### Share of Ti replaced by V and the Drude plasma energy of TiFe (CsCl type)

The share of Ti replaced by V is sought at which the Drude plasma energy of TiFe (CsCl type) comes to 4.0 eV, within 0.1 eV. The Drude plasma energy is calculated with PBEsol in VASP 6.6.1. Runs can be made only at 0, 33.3, 66.7 and 100 %.

At 66.7 %, the first run gives 4.4 eV. Since the value is too high and one run cannot show the direction, the next run is at 100 %. It gives 5.6 eV. Going the other way, to 33.3 %: 4.0 eV. The target is 4.0 eV, and this result is within the tolerance. Total: three runs.